**Searching crystals of two elements for a wanted volume per atom**

We search 14 crystals of two elements for one whose volume per atom equals 19.005 Å³ within 0.900 Å³. Each candidate in turn gets a calculation with optB86b-vdW in VASP 6.6.1.

For every candidate, we already know the mean atomic mass, listed here:

```
candidate    structure  mean atomic mass (u)
Al7Pb           P4/mmm                    50
Au5Sn              R32                   184
ZrTe         rock salt                   109
SnO2            P6_222                    50
BaSe3             Cmcm                    94
BaSe3          P-42_1m                    94
CoCu           WC type                    61
CdTe       zinc blende                   120
TaSe2         P6_3/mmc                   113
ZnS             P6_222                    49
InTe               R3m                   121
NiGe              Pnma                    66
ZnTe       zinc blende                    96
ScAl3       Cu3Au type                    31
```

Earlier results for crystals of two elements show that those with a higher mean atomic mass mostly have a larger volume per atom, and this guides the choice of the next candidate. A first calculation for ZnS yields 17.861 Å³. Since the value is too low, we choose Al7Pb, with a higher mean atomic mass of 50 u. The calculation gives 18.923 Å³. That matches the target of 19.005 Å³, and the search stops after two runs.